### Target effective hole mass: a search through crystals that contain silicon

The question is which of 13 crystals that contain silicon has an effective hole mass of 0.7 mₑ, within 0.1 mₑ. The effective hole mass is calculated with mBJ in VASP, one candidate at a time. Before these calculations, all structures were relaxed with PBEsol.

The following table gives the band gap of the candidates. These values come from earlier calculations.

```
candidate          band gap (eV)
SiSn3O8 (R-3)               2.62
SiGeSn6O16 (Immm)           2.69
ZrSiC2 (R3m)                1.50
Si3SnO8 (Immm)              4.87
Si2GeSnO8 (P-1)             4.18
SiGe5N8 (R-3m)              3.54
CdSiH2O4 (Pm)               4.26
SiGe11 (Cm)                 0.85
ZnSiN2 (R-3m)               3.66
ScTaSi2O8 (I-4m2)           5.11
Si2CO6 (C2)                 8.61
ZnSi2SnO7 (C2)              4.67
TiSiPb2O6 (Fm-3m)           2.12
```

Among crystals that contain silicon, a larger band gap mostly goes with a larger effective hole mass. Earlier results show this. The search uses it as a guide.

Run 1: SiGe11. Result: 0.1 mₑ.

Since the value is too low, SiSn3O8 follows. Its band gap of 2.62 eV is larger. The calculation gives 2.4 mₑ.

By a straight line through the last two points, the target needs a band gap of about 1.31 eV. Of the remaining crystals, ZrSiC2 is closest with 1.50 eV. It yields 0.7 mₑ.

This crystal matches the target of 0.7 mₑ. The search is complete after three runs.